### Finding the strain along [010] under uniaxial stress at which SiGeO4 (Cmmm) reaches a set density

The density of SiGeO4 (Cmmm) should reach 5.006 g/cm³ within 0.007 g/cm³. The strain along [010] under uniaxial stress is varied to find the point. Method: optB88-vdW, program: CP2K 2026.2. The choice is limited to 0, +1, +2 and +3 %. Runs at other settings are not possible.

Run 1, at 0 %: 5.133 g/cm³. Stretching a crystal usually lowers its density. The value so far is too high. So +1 % is tried next. It gives 5.089 g/cm³. Drawing a straight line through the two latest runs points to about +2.9 %. So the next run is at +3 %, which gives 5.001 g/cm³. The value is within the tolerance. The target was 5.006 g/cm³. Runs made: three runs.